To determine the pressure at which SnSe (rock salt) attains a shortest interatomic distance of 3.015 Å, within 0.001 Å, a series of PBE calculations was carried out in the unnamed code. Calculations are available only at 0, 0.3, 0.7 and 1.5 GPa, so the search is confined to these settings.

At 0.3 GPa, the initial run yields 3.024 Å. It is known that pressure usually brings the atoms closer together. As the result so far was too high, the search continued with 1.5 GPa, yielding 3.001 Å. A straight line through the last two results reaches the target at about 0.77 GPa. The nearest available setting is 0.7 GPa, which gives 3.016 Å. This is close enough to the target of 3.015 Å, and the search ended after three runs.